# Screening crystals that contain tin for a target volume per atom

The volume per atom of 8 crystals that contain tin is calculated one by one with PET-MAD-S 1.6 (UPET) until one reaches 19.08 Å³ within 0.70 Å³. Known mean atomic mass for all candidates:

```
candidate   structure  mean atomic mass (u)
CdHgSn3Se5         Cm                 106.4
Si3Ge2SnN8         Cc                  32.9
Cu2SnTe3         Imm2                 104.8
Si4GeSnN8          Pm                  29.7
Si5GeSn2C4         Pm                  41.5
Cu2AgAuSn2       I4mm                 111.6
Si9GeSn2         Fmm2                  46.9
BaSn2Sb2        P-3m1                 123.7
```

Guide for the search: in earlier results for crystals that contain tin, volume per atom mostly rises with mean atomic mass, a higher mean atomic mass going with a larger volume per atom.

The first candidate, Si9GeSn2, gives 23.78 Å³. Above target. The next candidate, Si4GeSnN8, has a lower mean atomic mass of 29.7 u and returns 11.70 Å³. Linear estimate: mean atomic mass about 40.2 u. Closest remaining candidate Si5GeSn2C4 (41.5 u): 15.00 Å³. End of search, no crystal found. Bounds on mean atomic mass implied by the results and the guiding rule: 41.5 u to 46.9 u. No untried candidate lies inside these bounds. Closest: Si5GeSn2C4 (15.00 Å³).